NaLiBrCl (R3m): pressure needed for a chosen minimum direct gap

For NaLiBrCl (R3m), the pressure is varied until the minimum direct gap is 7.16 eV within 0.01 eV. Each run is a G0W0@PBE calculation in VASP. The crystal structures had been relaxed with PBE before these calculations. Calculations are available at 0, 0.5, 1 and 1.5 GPa and at no other settings.

A first calculation at 1 GPa yields 7.11 eV.

That is too low, and one run does not show which way to go, so a second run is made at 1.5 GPa. It gives 7.16 eV. Close enough to 7.16 eV, and the search stops here.